We have 11 crystals that contain nitrogen, and we want the one whose minimum optical phonon frequency comes to 112.2 cm⁻¹, give or take 4.0 cm⁻¹. Each candidate gets its own GFN1-xTB calculation in tblite. Earlier calculations give us the bulk modulus of every candidate, as listed here:

| candidate | bulk modulus (GPa) |
|---|---|
| HfTi5N6 (P2/m) | 224 |
| ScGa3In4N8 (Pm) | 87 |
| ZrSi5N8 (I-4) | 194 |
| ScIn5N6 (Cm) | 76 |
| HfSi4GeN8 (R3m) | 203 |
| V3CN2 (C2/m) | 189 |
| Al7As2P3N2 (Imm2) | 73 |
| B6As5N (P31m) | 181 |
| Ga3BiN4 (Pm) | 93 |
| B2PN (I-42d) | 243 |
| HfSi5N8 (I-4) | 189 |

For crystals that contain nitrogen, earlier results suggest that a higher bulk modulus mostly goes with a higher minimum optical phonon frequency. That tells us which candidate to try.

We start with V3CN2, and its minimum optical phonon frequency comes out as 92.1 cm⁻¹.

With the value below the target, HfSi4GeN8 is tried next for its higher bulk modulus of 203 GPa. The result is 132.4 cm⁻¹.

From the last two results, a straight line says we need a bulk modulus of roughly 196 GPa. Among the remaining crystals, ZrSi5N8 is nearest with 194 GPa. Its result is 108.7 cm⁻¹.

This is the crystal we were looking for, so the search ends here.